# Finding the pressure that gives CaZrO3 (cubic perovskite) the wanted mean nearest-neighbour distance

I want to know at which pressure the mean nearest-neighbour distance of CaZrO3 (cubic perovskite) comes to 2.2187 Å, within 0.0010 Å. To find out, I run PBEsol calculations in the unnamed code. For this question, I am limited to 0, 1.5, 3 and 6 GPa.

A run at 1.5 GPa comes first, and it yields 2.2122 Å. My result is too low at this point. Since pressure usually brings the atoms closer together, the next setting should be 0 GPa. It gives 2.2187 Å. This result lies within the tolerance of the target value, so no further run is needed.